At which strain along [100] under uniaxial stress does the volume per atom of BaRh2As2 (I4/mmm) come to 21.42 Å³, within 0.02 Å³? Calculations with PET-MAD-S 1.6 in UPET answer the question. A run is possible at -1, 0, +1 and +2 %, and at no setting in between or beyond.

A first run at 0 % returns 21.49 Å³. The value so far is too high. Since stretching a crystal usually gives it more volume, the search moves to −1 %, which gives 21.38 Å³. No setting meets the target. The results at −1 % and 0 %, two neighbouring settings, bracket 21.42 Å³, but neither lies within the tolerance. The closest is −1 %, with 21.38 Å³, and a straight line between the two results reaches the target at about −0.6 %.